One candidate at a time, PBE+D3 calculations in CP2K give the formation energy of 8 crystals of space group Pmmm, until one reaches -1.9533 eV/atom within 0.0700 eV/atom. The table lists the volume per atom of every candidate, taken from earlier calculations.

\begin{tabular}{lr}
\hline
candidate & volume per atom (Å³) \\
\hline
Cs2GeSnBr4Cl2 & 35.844 \\
SiGe2SnO8 & 10.054 \\
Si2GeSnO8 & 9.523 \\
Cs2GeSnBrCl5 & 33.354 \\
Si2GeSnS8 & 19.774 \\
Si2GeSnSe8 & 24.066 \\
SiGeO4 & 8.879 \\
Cs2GeSnBr3Cl3 & 34.867 \\
\hline
\end{tabular}

The choice of candidate follows a pattern seen earlier for crystals of space group Pmmm. Where the volume per atom is larger, the formation energy is mostly higher as well.

1. For Cs2GeSnBr4Cl2, calculated first, the result is -1.4744 eV/atom.
2. Since the value exceeds the target, Si2GeSnSe8 follows, with a smaller volume per atom of 24.066 Å³. It yields -0.0090 eV/atom.
3. The calculation for Si2GeSnSe8 moved away from the target. The volume per atom is therefore not the only guide, but the search goes on. Since the value exceeds the target, SiGeO4 follows, with a smaller volume per atom of 8.879 Å³. It yields -2.0662 eV/atom.
4. The last two results, joined by a straight line, reach the target at a volume per atom of about 9.712 Å³. Next comes Si2GeSnO8, the closest left at 9.523 Å³, which gives -1.9892 eV/atom.

That settles the search: this crystal is the one wanted.